The question here is at which pressure the band gap of BaHfAl2O6 (R32) reaches 4.99 eV, within 0.01 eV, and we answer it with HSE06@PBE calculations in GPAW 26.7.0. The crystal structures used here had been relaxed beforehand with PBE. Runs are only possible at the following settings: 0, 3, 6 and 12 GPa.

Starting from 0 GPa, the result is 4.94 eV. The first run used the setting at the very end of the range, and its result came out too low. That leaves only the settings on one side of it, so the next run used 6 GPa, which gave 5.04 eV.

A straight line through the last two runs reaches the target at about 3.0 GPa. The nearest available setting is 3 GPa, and it gives 4.99 eV. With that, the result sits within the tolerance of the target, and the search closes after three runs.